At which biaxial strain in the (001) plane does the density of NaCaAsO4 (Pnma) reach 3.184 g/cm³, within 0.009 g/cm³? We answer this with calculations using PBE in the unnamed code. The calculations can be done only at 0, +1.5, +3 and +4.5 %.

A first run at 0 % gives 3.241 g/cm³. The last result was too high. The next step follows from the fact that stretching a crystal usually lowers its density. We therefore try +1.5 %. The run gives 3.180 g/cm³. The tolerance is met. The search took two runs in total. By interpolation between the runs, the value 3.184 g/cm³ lies at about +1.40 %.